## Search over pressure for the wanted mean nearest-neighbour distance of InTe (rock salt)

The question for InTe (rock salt) is at which pressure its mean nearest-neighbour distance reaches 3.0572 Å, within 0.0040 Å. We are answering it with r2SCAN+D3(BJ) calculations in GPAW 26.7.0. Only 0, 0.5, 1 and 2 GPa are open to us as settings for the runs.

Starting from 0 GPa, we get 3.0876 Å.

Our current value is too high, and pressure usually brings the atoms closer together. That tells us which side to search, so the next setting was 0.5 GPa, giving 3.0774 Å.

That step went the right way but not far enough, so we moved on to 1 GPa. It gives 3.0678 Å.

A linear estimate from the last two runs points to about 1.55 GPa. The nearest available setting is 2 GPa, and it gives 3.0495 Å.

Between the neighbouring settings 1 GPa and 2 GPa lies the target of 3.0572 Å, and neither result lands within the tolerance. The nearest is 2 GPa at 3.0495 Å. For reference, a straight line through both results hits 3.0572 Å at about 1.58 GPa.

The table below lists every run described above, in the order in which it was done.

| pressure (GPa) | mean nearest-neighbour distance (Å) |
|---|---|
| 0 | 3.0876 |
| 0.5 | 3.0774 |
| 1 | 3.0678 |
| 2 | 3.0495 |